## Identifying a crystal with the target surface energy among films with (11-20) faces

The aim is to find, among 10 films with (11-20) faces, a crystal whose surface energy is within 0.1 J/m² of 4.0 J/m². Each candidate is calculated in turn with PBEsol in GPAW.

Values of mean nearest-neighbour distance for all candidates, taken from earlier calculations, are as follows.

| candidate | crystal structure | film | mean nearest-neighbour distance (Å) |
|---|---|---|---|
| Al2Ga2PdGe(11-20) | R3m | 8.6 Å | 2.5279 |
| Tl3AsSe3(11-20) | R3m | 14.7 Å | 2.6757 |
| GeSe(11-20) | R3m | 21.5 Å | 2.5848 |
| ZnCdSeS(11-20) | R3m | 8.1 Å | 2.3599 |
| GeSnPCl(11-20) | R3m | 3.9 Å | 2.5308 |
| WMoC2(11-20) | P-6m2 | 8.7 Å | 2.1182 |
| Si2Ge2SnC(11-20) | P3m1 | 5.7 Å | 2.1902 |
| Zn3SeS2(11-20) | P3m1 | 7.7 Å | 2.2902 |
| Hg2SeS(11-20) | P3m1 | 4.3 Å | 2.4767 |
| GaInSb2(11-20) | R3m | 8.9 Å | 2.6861 |

Among films with (11-20) faces, a larger mean nearest-neighbour distance has mostly gone with a lower surface energy in earlier results. The choice is guided by this.

First, GeSe(11-20) is calculated, giving 0.4 J/m². Since the result is too low, we turn to a smaller mean nearest-neighbour distance and take WMoC2(11-20) (2.1182 Å). It gives 4.0 J/m². This result is within tolerance of the target, so this is the crystal sought.